Finding the share of Br replaced by I that gives LiBr (rock salt) a chosen density

Using PBEsol in Quantum ESPRESSO, we look for the share of Br replaced by I that gives LiBr (rock salt) a density of 4.324 g/cm³, within 0.030 g/cm³. Calculations are available only at the following settings: 0, 25, 50, 75 and 100 %.

We begin at 0 % and obtain 3.641 g/cm³. A value that is too low at the very edge of the range leaves only one side to search. Of the settings on that side, 25 % comes next. It gives 3.817 g/cm³. Drawing a straight line through the last two results, we expect the target at about 97 %. The closest setting we can use is 100 %. It gives 4.324 g/cm³. This lies within the tolerance of the target, so the search ends after three runs.